**Search among crystals that contain bismuth by mean nearest-neighbour distance**

Calculations with LDA in VASP are made, candidate by candidate, to find which of 10 crystals that contain bismuth reaches a mean nearest-neighbour distance of 2.4666 Å within 0.0300 Å.

The table below lists the known mean atomic mass of each candidate.

| candidate | mean atomic mass (u) |
|---|---|
| Ba2NbBiO6 (Fm-3m) | 67.25 |
| Bi4Te3S3 (Immm) | 131.49 |
| AlNi2Bi (Pmn2_1) | 88.34 |
| MnAlBi2O6 (P4/mmm) | 59.59 |
| TiBiO3 (cubic perovskite) | 60.97 |
| BiI (CsCl type) | 167.94 |
| Li2BiCl5 (I4/m) | 50.01 |
| K2SnBi2S6 (P-31m) | 73.38 |
| InBiO4 (Cmcm) | 64.63 |
| Cs2AgBiF6 (Fm-3m) | 69.67 |

The choice is guided by earlier results for crystals that contain bismuth, in which a higher mean atomic mass mostly came with a larger mean nearest-neighbour distance.

For TiBiO3, the first candidate, a mean nearest-neighbour distance of 2.1068 Å is obtained. A higher mean atomic mass is sought because the last value is too low. The candidate AlNi2Bi (88.34 u) is taken and gives 2.4648 Å. This result is close enough to 2.4666 Å, and the crystal is taken as the one sought. In total, two runs were made.